# Candidates from crystals that contain nitrogen for a given density

Question: which of 9 crystals that contain nitrogen has a density of 5.7 g/cm³, within 0.3 g/cm³? The density is calculated for one candidate at a time, with PBE in CP2K. Known mean atomic masses of the candidates:

| candidate | mean atomic mass (u) |
|---|---|
| Hf4CN3 (Pm-3m) | 96.0 |
| Ca3PN (Pm-3m) | 33.0 |
| Hf4RuN5 (I4/mmm) | 88.5 |
| Sc2ZrHf5N2 (Amm2) | 110.2 |
| TaSeN (P4/nmm) | 91.3 |
| Sr6BiSbN2 (Fm-3m) | 88.4 |
| LaN (rock salt) | 76.5 |
| HfTaN2 (P-6m2) | 96.9 |
| LuScN2 (C2/m) | 62.0 |

Earlier results for crystals that contain nitrogen show that those with a higher mean atomic mass mostly have a higher density. This guides the choice.

Run 1 is Hf4RuN5. Result: 13.0 g/cm³.

To bring the value down, Ca3PN is chosen (mean atomic mass 33.0 u, lower). Result: 2.6 g/cm³.

To bring the value up, LuScN2 is chosen (mean atomic mass 62.0 u, higher). Result: 8.2 g/cm³.

Stopping here. Between 33.0 u and 62.0 u is where the mean atomic mass of the wanted crystal should be, judging by the results and the search rule, yet every remaining candidate falls outside that range. LuScN2 came closest, with 8.2 g/cm³. The target was 5.7 g/cm³.